Which of 13 crystals that contain gold has a longitudinal speed of sound of 4.741 km/s, within 0.080 km/s? The search answers this by calculating one candidate at a time with MACE-MPA-0 in MACE 0.3.16. Earlier calculations give the volume per atom for every candidate. They are listed below.

```
candidate              volume per atom (Å³)
AgAuPdSn (Pmn2_1)                    18.351
AuSbO2 (R-3m)                        17.680
ScCrAu2O4 (P-3m1)                    13.398
AuO2 (Fd-3m)                         16.270
Ca3Au8 (Im-3m)                       23.318
AuBiP2O7 (C2)                        14.843
LuAu (CsCl type)                     22.024
Zr2AuRhSn2 (R3m)                     22.256
Cs2AuPI6 (P4/mmm)                    40.165
NiAuSnBi (P3m1)                      21.797
ErAlAu (half-Heusler)                23.810
In3Au3Sb2 (Pmm2)                     26.253
AuPt (P4/mmm)                        16.749
```

The choice of candidates is guided by earlier results. For crystals that contain gold, those with a larger volume per atom mostly have a lower longitudinal speed of sound. A first calculation for AuPt yields a longitudinal speed of sound of 3.419 km/s. This result is too low. A crystal with a smaller volume per atom is therefore next. This is ScCrAu2O4, with a volume per atom of 13.398 Å³. It gives 4.711 km/s. This value is close enough to the target. No further crystal is checked.